PET-MAD-S 1.6 calculations in UPET are used to find the share of Ga replaced by In at which AlGa2As2P (Pm) has a lattice parameter a of 7.0395 Å, to within 0.0200 Å. Calculations can be done at 0, 25, 50, 75 and 100 % only.

Initial setting 25 % gives 6.9587 Å. Below target. To find the direction, a second run at 75 %: 7.1294 Å. From a linear estimate, the target lies at about 49 %. Running the nearest setting, 50 %: 7.0518 Å. This is within the tolerance, so the search ends.